What biaxial strain in the (001) plane gives VW2Si3Ge3 (Cm) a volume per atom of 13.685 Å³, within 0.070 Å³? PBEsol calculations in the unnamed plane-wave code provide the answer. Calculations are available only at -4.5, -3, -1.5 and 0 %.

Starting at −4.5 %, the value is 12.907 Å³.

The value so far is too low. Since stretching a crystal usually gives it more volume, the next setting is −3 %, which gives 13.226 Å³.

A straight line through the last two runs reaches the target at about −0.8 %. The nearest available setting, −1.5 %, gives 13.552 Å³.

Continuing in the same direction, a run at 0 % gives 13.888 Å³.

The target of 13.685 Å³ falls between the results for the adjacent settings −1.5 % and 0 %, and neither is within the tolerance. Interpolation gives about −0.9 %. Of the settings available, −1.5 % is closest, with 13.552 Å³.